The task is to find the share of Se replaced by S at which MoTeSe (single layer) has an in-plane Young's modulus of 105.14 N/m, to within 0.50 N/m. I use PBEsol in the unnamed code for the runs. Only the following settings can be used for a run: 0, 25, 50, 75 and 100 %.

At 25 %, the first calculation yields 102.74 N/m. This is too low. To learn which way to move, I run a second point at 75 %, which gives 107.64 N/m. The straight line through the last two results crosses the target at about 49 %. At the nearest setting, 50 %, I get 105.12 N/m. The value is within the tolerance, which completes the search in three runs.